Locating a wanted band gap among crystals that contain barium

Among 12 crystals that contain barium, one with a band gap of 1.931 eV within 0.200 eV is the goal. We compute the band gap candidate by candidate with HSE06@PBE in GPAW. We take the geometries from an earlier relaxation with LDA. The known mean atomic mass of the candidates is collected in the following table.

```
candidate   structure  mean atomic mass (u)
BaSrHfSnO6     P4/mmm                    62
BaSnS2         P2_1/c                    80
Ba2YGaTe5      Cmc2_1                   119
Ba2ZrHfO6      P4/mmm                    64
BaCaCl2F2        P4mm                    48
BaO         rock salt                    77
BaZr2PbO6        Amm2                    62
Ba3CaO8           R-3                    48
Ba2TaBiO6        I4/m                    76
BaSrHf2O6        Amm2                    68
BaSrHf2O6      P4/mmm                    68
Ba2PCl           R-3m                    85
```

Among crystals that contain barium, a higher mean atomic mass mostly goes with a smaller band gap, as earlier results show. The search uses this to pick candidates.

The search starts with BaZr2PbO6, whose band gap comes out at 5.159 eV. Too high, so we pick a crystal with a higher mean atomic mass. The choice is Ba2PCl, at 85 u, which gives 1.698 eV. A straight line through the last two results puts the target at a mean atomic mass of about 83 u. Of the candidates left, BaSnS2 comes nearest with 80 u, and it gives 2.333 eV. After three runs, the search ends without a match. The results so far and the guiding rule place the wanted crystal at a mean atomic mass between 80 u and 85 u, yet none of the untried candidates falls in that range. The closest result belongs to Ba2PCl, at 1.698 eV.